Let's find a crystal among 11 crystals that contain indium whose volume per atom is 12.658 Å³, within 0.500 Å³. We run SevenNet with SevenNet-0 on one candidate at a time.

To guide the choice we have the mean atomic mass for all candidates, as listed here.

| candidate | mean atomic mass (u) |
|---|---|
| Ga3InN4 (Cm) | 47.50 |
| InCuW2O8 (P2) | 56.17 |
| AlInB2N4 (P3m1) | 27.43 |
| In2NiAuPd2 (P3m1) | 116.36 |
| Al2InBSb2P2 (Pmm2) | 60.63 |
| In2Ag (I4/mcm) | 112.50 |
| GaIn2Sb3 (Cc) | 110.77 |
| LiTaNbInN4 (I-4m2) | 56.46 |
| Al2InBAs4 (Pm) | 59.91 |
| Y3In2N5 (Immm) | 56.64 |
| In4Co5NiAgPd (Pmm2) | 85.58 |

Among crystals that contain indium, earlier results show that a higher mean atomic mass mostly comes with a larger volume per atom. This guides which candidate we try next.

We start with In2Ag, and its volume per atom comes out as 23.561 Å³. Too high. Al2InBSb2P2, whose mean atomic mass is 60.63 u, is lower in mean atomic mass and gives 23.061 Å³. The result exceeds the target, so a lower mean atomic mass is needed. AlInB2N4 has 27.43 u and gives 9.365 Å³. As the result falls short of the target, Ga3InN4, with a higher mean atomic mass of 47.50 u, is calculated next and gives 12.768 Å³. This is the crystal we were looking for, so the search ends here.